## Search over biaxial strain in the (100) plane for a target volume per atom in SiO2 (I-42d)

Calculations with HSE06 in VASP determine at which biaxial strain in the (100) plane the volume per atom of SiO2 (I-42d) comes to 14.7 Å³ within 0.1 Å³. The available settings are limited to -2.4, -1.2, 0, +1.2 and +2.4 %.

The first run, at 0 %, gives 15.5 Å³.

The current value is too high. Since stretching a crystal usually gives it more volume, the next run uses −2.4 % and gives 14.7 Å³.

The result meets the target of 14.7 Å³ within the tolerance, so the search stops after two runs.